Search over biaxial strain in the (001) plane for a given band gap of WO3 (P4/ncc)

The aim is to find the biaxial strain in the (001) plane at which the band gap of WO3 (P4/ncc) reaches 2.37 eV, to within 0.04 eV. This is answered with HISS calculations in the unnamed plane-wave code. Calculations can be run only at the following settings: -2, -1, 0 and +2 %.

At 0 %, the starting point, the result is 2.66 eV. The value is too high. With only one point there is no indication of direction, so a second run follows at -2 %, giving 3.21 eV. A straight line through the last two runs reaches the target at about +1.1 %. The nearest available setting is +2 %, which gives 2.34 eV. The result is within tolerance, which concludes the search.